There are 10 crystals of space group P3m1 to choose from. We want one whose mean nearest-neighbour distance is 1.8080 Å, within 0.0200 Å, and we calculate one candidate at a time with PBEsol in CP2K 2026.2. The table below gives the mean atomic mass of each candidate, which is known in advance.

```
candidate  mean atomic mass (u)
Zr2Cu3Ag                   80.2
Ge3Sn2C7                   44.9
Re7Mo3                    159.1
TiAl2W3C2                  84.7
Zr3TiRe8                  150.9
Si3Ge5                     55.9
Cd3Te2S                   104.1
TaNbMo2P4                  73.7
Cd4TeSeS2                  90.0
Al3CuIr                    67.3
```

A trend from earlier results guides the choice. Among crystals of space group P3m1, those whose mean atomic mass is higher mostly have a mean nearest-neighbour distance that is larger.

Our first calculation is for TiAl2W3C2. The mean nearest-neighbour distance is 2.2675 Å.

That is too high, so next we pick a crystal with a lower mean atomic mass: Ge3Sn2C7, at 44.9 u. It gives 1.8177 Å.

That value is near enough to the target, and we stop here with this crystal.